**A search among crystals of space group P6/mmm for a prescribed degree of spin polarisation near the Fermi level**

The target is a degree of spin polarisation near the Fermi level of 35.5 % ± 2.0 %. Among 11 crystals of space group P6/mmm, candidates are calculated one by one using PBE (GPAW).

From earlier calculations, the candidates have the following volumes per atom:

```
candidate  volume per atom (Å³)
Zn4FeCu                   13.57
LaFe3Sn2                  19.50
LaFe3Si2                  15.11
YNi5                      13.63
LaRu3Sn2                  20.39
FeSn                      18.02
CaNi5                     13.84
YCo5                      13.83
FeSi                      13.15
TiGa2                     16.07
LaNi5                     14.39
```

The selection is guided by earlier results for crystals of space group P6/mmm: in these, the degree of spin polarisation near the Fermi level mostly falls as the volume per atom rises.

The first calculation, for CaNi5, yields 56.3 %. Since the result is too high, the next candidate has a larger volume per atom. TiGa2, with 16.07 Å³, gives 37.0 %. The crystal therefore matches the target of 35.5 % within tolerance, after two runs.